Finding the biaxial strain in the (100) plane at which NbSnS4 (C2/m) reaches a target volume per atom

At which biaxial strain in the (100) plane does the volume per atom of NbSnS4 (C2/m) reach 21.6 Å³, within 0.1 Å³? This question is answered by calculations with PBE+D3(BJ) in VASP. Calculations can be carried out only at the following settings: 0, +0.8, +1.6 and +2.4 %.

At 0 %, the calculation yields 21.0 Å³. The value obtained so far is too low. Since stretching a crystal usually gives it more volume, the next run uses +1.6 %, which gives 21.4 Å³. According to a straight line through the last two points, the target lies at roughly +2.40 %. At +2.4 %, the nearest available setting, the value is 21.6 Å³. This result lies within the tolerance of the target, and the search ends here.